The question is which number of layers gives NbSe2 (P6_3/mmc) a work function of 5.60 eV, within 0.01 eV. Runs at several settings with PBE in CP2K answer it. Before these calculations, all structures were relaxed with PBE+D3(BJ). For reference, the available settings are 1, 2, 3 and 4 layers, and no others.

At 2 layers, the first calculation yields 5.65 eV. The value is above the target, and a single run cannot tell the direction, so we try 3 layers next. The result is 5.66 eV. The value moved away from the target. We therefore turn to 1 layer, on the other side, which gives 5.60 eV. The value is now close enough to 5.60 eV, and the search ends after three runs.